At what pressure does the density of Na5LiS6 (Amm2) come to 1.982 g/cm³? A result within 0.007 g/cm³ is accepted, and each run is made with PBE in VASP 6.6.1. It is assumed that runs are possible at 0, 0.5, 1 and 2 GPa and at no other settings.

The search is begun at 2 GPa, where 2.111 g/cm³ is found. It is known that pressure raises the density. With the current value too high, the setting is therefore moved to 0.5 GPa, and 2.016 g/cm³ is obtained. The linear estimate from the last two runs is about -0.04 GPa. Since 0 GPa is the nearest available setting, it is chosen, and it gives 1.981 g/cm³. The required value, 1.982 g/cm³, is reproduced within the tolerance, and the search is concluded.

For reference, every run is summarized below in the order of execution.

| pressure (GPa) | density (g/cm³) |
|---|---|
| 2 | 2.111 |
| 0.5 | 2.016 |
| 0 | 1.981 |